In this example, the question is which of 14 crystals of four elements has a longitudinal speed of sound of 2.76 km/s, within 0.20 km/s. We calculate the longitudinal speed of sound for one candidate at a time, using PET-OMat-S in UPET 0.3.1.

Since the volume per atom of each candidate was calculated earlier, we can list it right away:

| candidate | structure | volume per atom (Å³) |
|---|---|---|
| Co3Ni5Si3Ge | Pm | 11.065 |
| Al3GaIn2Sb6 | P3m1 | 32.250 |
| MnFeNiPt | Cmmm | 12.120 |
| Al3GaB2N6 | P3m1 | 9.300 |
| ZrHfCo4Si4 | Cmmm | 13.457 |
| LiLaVAs2 | Pmmm | 19.805 |
| MgHg4Te2Se3 | R3m | 32.473 |
| Fe12SnPbBi2 | P-6m2 | 15.088 |
| Zr2TiMoN2 | Amm2 | 14.197 |
| Ga2AgAsSe2 | I-4m2 | 25.237 |
| IrRu5WMo | Amm2 | 14.336 |
| Mn2Fe3Ni4Pt3 | Pm | 11.826 |
| Co2Ni2Si3Ge | Pm | 12.307 |
| Si4GePbN8 | I-4 | 11.232 |

Here a trend helps: among crystals of four elements, a larger volume per atom mostly goes with a lower longitudinal speed of sound, according to earlier results. This guides which candidate to try next. The first candidate is Si4GePbN8, and its longitudinal speed of sound comes out as 8.11 km/s. The value lies above the target. A crystal with a larger volume per atom is therefore next: MgHg4Te2Se3, whose volume per atom is 32.473 Å³. It gives 2.87 km/s. This is the crystal we were looking for, so the search is finished.